To see where the maximum zone-centre phonon frequency without LO shift of Sc (hcp) comes to 245.8 cm⁻¹ within 2.0 cm⁻¹, I varied the pressure and calculated each case with PBEsol in VASP. Of all the settings, only 0, 1.5, 3 and 6 GPa are open to me for runs.

At 0 GPa, the first result was 235.1 cm⁻¹.

The value from my first run was too low, and that run had used the last setting available in that direction. That left one side only, so I tried 1.5 GPa and got 245.3 cm⁻¹. This is close enough to 245.8 cm⁻¹, and the search ended with that run.